This search looks for a crystal with a change in volume per atom of 1.7 %, within 0.1 %, among 11 mercury-doped crystals. Each candidate is calculated separately with r2SCAN as implemented in VASP. The distance to the site's neighbours of each candidate is known from earlier calculations and is listed below.

```
candidate    crystal structure                      defect  mean distance to neighbours (Å)
Ag3AsSe4                 I-42m  Hg-doped, cell of 32 atoms                           2.6858
TiAl6Mo                 P4/mmm  Hg-doped, cell of 32 atoms                           2.8314
Li2WSnO6                    R3  Hg-doped, cell of 40 atoms                           2.1877
MgAlB4                    Immm  Hg-doped, cell of 24 atoms                           2.5560
Ag2O                 CdI2 type  Hg-doped, cell of 27 atoms                           2.3339
GaInSbAs                  P3m1  Hg-doped, cell of 36 atoms                           2.7269
Ga5InN6                   P3m1  Hg-doped, cell of 36 atoms                           2.2616
Li3AlH6                    R-3  Hg-doped, cell of 40 atoms                           1.9170
AlCdAsSe                   R3m  Hg-doped, cell of 28 atoms                           2.6685
Li8AlGa3Rh4              P-43m  Hg-doped, cell of 32 atoms                           2.6868
AuPS4                      I-4  Hg-doped, cell of 24 atoms                           2.5651
```

For mercury-doped crystals, earlier results indicate that the change in volume per atom is mostly smaller where the distance to the site's neighbours is larger. This trend is used to select the next candidate. Hg-doped Ag3AsSe4 is calculated first. Its change in volume per atom is 1.1 %. As the result lies below the target, Hg-doped AuPS4 is chosen next for its smaller distance to the site's neighbours of 2.5651 Å. It yields 3.1 %. A linear estimate from the last two results puts the target near a distance to the site's neighbours of 2.6496 Å. The nearest remaining candidate is Hg-doped AlCdAsSe (2.6685 Å), which yields 1.7 %. The result agrees with the target of 1.7 % within the tolerance, and this crystal is therefore the one that was sought.